Matching the density of MgGeO3 (Cmcm) to a goal through the biaxial strain in the (010) plane

At what biaxial strain in the (010) plane does the density of MgGeO3 (Cmcm) come to 5.08 g/cm³, within 0.02 g/cm³? Calculations with vdW-DF-cx in VASP 6.6.1 answer this. The available settings are limited to -2, -1, 0, +1 and +2 %.

The first run, at -1 %, gives 5.23 g/cm³. Our current value is too high, and stretching a crystal usually lowers its density. The search therefore moves to 0 %, which gives 5.15 g/cm³. A linear estimate from the last two runs points to about +0.9 %. The nearest setting we can use is +1 %, and it gives 5.08 g/cm³. This is close enough to the target, and no further runs are needed.